# Picking one of the films that contain germanium by its work function

Here we ask which of 10 films that contain germanium comes within 0.040 eV of a work function of 4.185 eV. Calculations with r2SCAN in the unnamed plane-wave code are run for one candidate after another. Earlier calculations provide the mean nearest-neighbour distance of every candidate, as listed here.

```
candidate	crystal structure	film	mean nearest-neighbour distance (Å)
ZrTiSi2Ge2(100)	C2	8.7 Å	2.5668
BaMgAgGe2(100)	I-4m2	4.5 Å	2.7294
CoNi2IrSi6Ge2(11-20)	–	8 Å, Ir at the surface	2.3388
Ti2SiGe(010)	–	7 Å, Ge at the surface	2.6284
SnGeSiC(11-20)	R3m	5.7 Å	2.0458
Ta2NbSi2Ge4(001)	C222	20.0 Å	2.6078
NiGe(001)	–	9 Å, Ge at the surface	2.3345
NiPdSiGe(010)	Pmn2_1	17.2 Å	2.3620
NiPd2IrGe2(010)	P2_1/m	5.7 Å	2.4083
GeN2(110)	Pa-3	9.9 Å	1.5885
```

For films that contain germanium, earlier results point to an opposite trend: a larger mean nearest-neighbour distance mostly means a smaller work function. That trend guides our choice.

1. Starting with SnGeSiC(11-20), we find a work function of 4.961 eV.
2. The value lies above the target, so we turn to NiPd2IrGe2(010), whose mean nearest-neighbour distance of 2.4083 Å is larger. It comes out at 4.874 eV.
3. That is too high, so next we take a crystal with a larger mean nearest-neighbour distance: Ti2SiGe(010), whose mean nearest-neighbour distance is 2.6284 Å. It gives 4.021 eV.
4. A linear estimate from the last two results suggests a mean nearest-neighbour distance of roughly 2.5861 Å. ZrTiSi2Ge2(100), with 2.5668 Å, is the nearest candidate left, and its result is 4.043 eV.

So the search ends without a match. Going by the results so far and the rule that guided the search, the crystal we want should have a mean nearest-neighbour distance between 2.4083 Å and 2.5668 Å, but none of the untried candidates falls in that range. The closest result was that of ZrTiSi2Ge2(100), at 4.043 eV.